Step by step: choosing the share of Na replaced by Li for a wanted mean nearest-neighbour distance in Na2O (antifluorite)

We searched for the share of Na replaced by Li at which Na2O (antifluorite) had a mean nearest-neighbour distance of 1.9809 Å, allowing a deviation of 0.0100 Å. All runs used LDA in Quantum ESPRESSO. We could only run calculations at 0, 25, 50, 87.5 and 100 %, so we limited the search to these settings.

At 100 %, the first calculation gave 1.9483 Å. We had started at one end of the range, and the result there was already too low. Because no setting lay further out on that side, the search could only continue in the other direction. The next run used 87.5 % and returned 1.9832 Å. This met the target of 1.9809 Å within the tolerance, so we stopped. By interpolating between the runs, we found that the value would be exactly 1.9809 Å at about 88.3 %.